## Biaxial strain in the (10-10) plane at which Co2NiCu (R3m) attains the wanted volume per atom

The biaxial strain in the (10-10) plane at which the volume per atom of Co2NiCu (R3m) reaches 11.42 Å³ within 0.02 Å³ is sought. It is determined by MACE-MPA-0 calculations with MACE 0.3.16. Calculations can be carried out only at 0, +0.8, +1.6 and +2.4 %.

The calculation at 0 % yields 11.21 Å³. It is known that stretching a crystal usually gives it more volume. With the current value too low, +1.6 % was therefore chosen next, and 11.43 Å³ was obtained. This result lies within the tolerance of the target value, so no further runs were made. Interpolation between the runs places exactly 11.42 Å³ at about +1.527 %.